### Finding the pressure at which IrSi (Pnma) reaches a target change in volume per atom

To find the pressure that gives IrSi (Pnma) a change in volume per atom of -3.2 % (within 0.1 %), I ran a series of r2SCAN calculations in GPAW. Only the following settings can be run: 2.5, 5, 7.5 and 10 GPa.

At 2.5 GPa the result is -1.1 %. The first run used a setting at one end of the range, and its value came out too high. That leaves only the settings on one side, so the next run uses 7.5 GPa. It gives -3.2 %. That is within tolerance of the target, so the search stops here.